## Matching a wanted band gap within crystals that contain gallium

This search runs through 12 crystals that contain gallium one by one. It stops at a band gap of 2.0 eV, within 0.1 eV. All calculations use G0W0@PBEsol in VASP. The structures were relaxed beforehand with r2SCAN.

Below, each candidate appears with its known mean atomic mass.

| candidate | structure | mean atomic mass (u) |
|---|---|---|
| YGaCu2O4 | Imm2 | 43.71 |
| AlGa2P3 | Cc | 43.23 |
| Al2Ga4As3P3 | P1 | 54.21 |
| GaCdS2Cl | P2/m | 56.34 |
| GaAlAs2 | R3m | 61.64 |
| GaRu | CsCl type | 85.40 |
| GaInS3 | R3c | 56.14 |
| GaAlAs2 | P-4m2 | 61.64 |
| GaInP2 | P-4m2 | 61.62 |
| Y3GaCu4O8 | C2/m | 44.91 |
| GaHO2 | Pmn2_1 | 25.68 |
| GaBN2 | P-4m2 | 27.14 |

For crystals that contain gallium, mean atomic mass and band gap tend to move in opposite directions. Earlier results show a higher mean atomic mass mostly paired with a smaller band gap. This steers the choice.

1. First up: GaAlAs2 (P-4m2), with a calculated band gap of 1.8 eV.
2. This undershoots. The search turns to GaInP2, whose mean atomic mass is lower at 61.62 u. The result is 1.5 eV.
3. The rule of thumb fails for GaInP2. The result moved away from the target. The mean atomic mass is only a partial guide. To raise the value, the next candidate is GaCdS2Cl, with a lower mean atomic mass of 56.34 u. It gives 1.6 eV.
4. The result falls short of the target. So the search moves to a lower mean atomic mass, picking Al2Ga4As3P3 (54.21 u). The result is 2.0 eV.

The result matches 2.0 eV. This crystal is the answer.